## Matching a wanted ionisation energy within films that contain gallium

I wanted to find, among 13 films that contain gallium, one with an ionisation energy of 4.868 eV give or take 0.080 eV. Each candidate was calculated in turn with r2SCAN+rVV10 in VASP. Before these calculations, the geometries had already been relaxed with r2SCAN. I collected the band gap of the candidates from earlier calculations in this table:

| candidate | crystal structure | film | band gap (eV) |
|---|---|---|---|
| Ga2O3(0001) | R-3c | 6.7 Å | 3.654 |
| GaBN2(11-20) | P3m1 | 7.2 Å | 2.374 |
| Ga3AsN2(110) | Cmc2_1 | 10.3 Å | 1.512 |
| GaSb(10-10) | wurtzite | 15.2 Å | 0.608 |
| AlGaS3(010) | Cc | 12.8 Å | 2.538 |
| ScAl2GaO6(10-10) | P-3m1 | 10.9 Å | 2.964 |
| GaAlAs2(11-20) | R3m | 8.0 Å | 1.379 |
| Ga2AsN(100) | Pmn2_1 | 7.1 Å | 1.548 |
| Ga2SbAs(11-20) | P3m1 | 8.3 Å | 1.301 |
| Ga2InSb3(100) | I-4m2 | 8.8 Å | 0.690 |
| GaIn2Sb3(010) | Imm2 | 6.8 Å | 0.199 |
| AlGa2As3(11-20) | P3m1 | 10.0 Å | 1.061 |
| Ga2PN(11-20) | R3m | 7.0 Å | 1.293 |

For films that contain gallium, earlier results show that those with a larger band gap mostly have a higher ionisation energy, so I used that to guide the choice. First I calculated Ga3AsN2(110) and got 5.664 eV. Since the value is too high, the next choice is GaSb(10-10), whose band gap is smaller at 0.608 eV. The result is 4.641 eV. A linear estimate from the last two results gives a band gap of roughly 0.809 eV, so I went with Ga2InSb3(100) (0.690 eV), the closest left, and got 4.707 eV. To bring the value up, AlGa2As3(11-20) is chosen for its larger band gap (1.061 eV). Result: 5.335 eV. I'm wrapping this up after four runs without finding a suitable crystal. The results and the search rule both put the band gap I need between 0.690 eV and 1.061 eV, with 4.868 eV as the goal. Of the remaining candidates, none lies in that interval. The best I have is Ga2InSb3(100), which came out at 4.707 eV.